Target for this search: a band gap of 0.54 eV, within 0.07 eV, among 12 crystals that contain arsenic. Candidates are calculated in turn with mBJ in VASP 6.6.1. The crystal structures used here had been relaxed beforehand with r2SCAN.

Each candidate comes with a known mean atomic mass, listed here.

```
candidate   structure  mean atomic mass (u)
RuAs2            Pnnm                    84
Ga3AsN2        Cmc2_1                    52
Zn3As2       P4_2/nmc                    69
AlIn2BAs4          Cm                    71
GaAlAs2         P-4m2                    62
Ga2InSbAs2       P3m1                    88
Al2InAs3         Imm2                    66
TaAsO4          P-4m2                    53
Al3Sb2As         Imm2                    67
Ga2AsP         Pmn2_1                    61
AlInAsP            Pm                    62
BeGeAs2         I-42d                    58
```

For crystals that contain arsenic, earlier results indicate that band gap mostly falls where mean atomic mass is higher. The search uses this to pick candidates.

Starting with Ga2InSbAs2, the calculation gives 0.00 eV. The value lies below the target. A candidate with a lower mean atomic mass is needed. RuAs2, at 84 u, gives 0.55 eV. With this result the crystal that was looked for has been found.